# Selection of bismuth-doped crystals by change in volume per atom

Which of 11 bismuth-doped crystals has a change in volume per atom of 1.0 %, within 0.1 %? The change in volume per atom is calculated for one candidate at a time with PBE in GPAW.

The distance to the site's neighbours of each candidate, known from earlier calculations, is listed below.

\begin{tabular}{lrrr}
\hline
candidate & crystal structure & defect & mean distance to neighbours (Å) \\
\hline
Co3Sn2S2 & R-3m & Bi-doped, cell of 28 atoms & 2.74 \\
Ge3N4 & P6\_3/m & Bi-doped, cell of 28 atoms & 2.16 \\
Cd5Te3Se2 & R3m & Bi-doped, cell of 30 atoms & 2.86 \\
ZnSe & I-4m2 & Bi-doped, −1\% biaxial strain in the (001) plane, cell of 32 atoms & 2.64 \\
Si2GeSn & P3m1 & Bi-doped, cell of 32 atoms & 2.76 \\
Zn2TeSe & P-4m2 & Bi-doped, cell of 32 atoms & 2.66 \\
Si7Ge5C2 & R3m & Bi-doped, cell of 42 atoms & 2.62 \\
SbAs4 & C2/m & Bi-doped, cell of 30 atoms & 3.11 \\
Ca3TeC & Pm-3m & Bi-doped, cell of 35 atoms & 3.52 \\
PbSe & rock salt & Bi-doped, cell of 32 atoms & 3.03 \\
SiGeSnN4 & Cm & Bi-doped, cell of 28 atoms & 2.24 \\
\hline
\end{tabular}

The choice is guided by earlier results for bismuth-doped crystals, in which the change in volume per atom is mostly smaller where the distance to the site's neighbours is larger.

The first calculation, of Bi-doped Co3Sn2S2, yields 1.5 %. The value is too high. Bi-doped Cd5Te3Se2 is calculated next, because its distance to the site's neighbours of 2.86 Å is larger. The result is 0.5 %. A straight line through the last two results puts the target at a distance to the site's neighbours of about 2.80 Å. Of those left, Bi-doped Si2GeSn comes nearest (2.76 Å) and gives 1.0 %. This crystal is therefore the one sought, and the search ends.